At what strain along [010] under uniaxial stress does In2Ge2O7 (C2/m) have a band gap of 1.957 eV, within 0.005 eV? PBEsol runs in VASP 6.6.1 are used to find out. The available settings are -2, -1, 0, +1 and +2 %, and nothing in between can be run.

At 0 %, the first result is 1.986 eV. Too high so far. With a single point the direction is unknown, so -2 % is tried next, giving 2.028 eV. By a linear estimate, the target lies near +1.4 %. The next run uses the nearest setting, +1 %, and returns 1.960 eV. That is within the tolerance of the target, so the search ends.